We want the mean nearest-neighbour distance of Sc6NiTe2 (P-62m) to come to 2.7900 Å, give or take 0.0020 Å, by changing the strain along [11-20] under uniaxial stress. Each run is a calculation with PBEsol in VASP. Only the following settings are available for runs: -2.4, -1.6, -0.8 and 0 %.

A first calculation at 0 % yields 2.8193 Å.

Our current result is too high. We know that stretching a crystal usually moves its atoms apart, and this tells us to move to −0.8 %. There the value is 2.8043 Å.

A straight line through the last two runs reaches the target at about −1.56 %. The nearest available setting is −1.6 %, which gives 2.7896 Å.

Since this is within the tolerance, the search is finished after three runs.